For In2CuSnO6 (P-6m2), the aim is to locate the pressure at which the density equals 6.9 g/cm³ within 0.1 g/cm³. The runs below were done with PET-OMat-S in UPET 0.3.1. Calculations for this entry are available only at 0, 5, 10 and 20 GPa.

The opening run is made at 0 GPa and comes out at 6.5 g/cm³. The value so far is too low, and since pressure raises the density, the next setting to try is 5 GPa, which gives 6.7 g/cm³. A linear estimate from the last two results puts the target near 10.0 GPa, so the next run is at 10 GPa, the closest setting available, and gives 6.9 g/cm³. The value is close enough to the target of 6.9 g/cm³, which ends the search after three runs.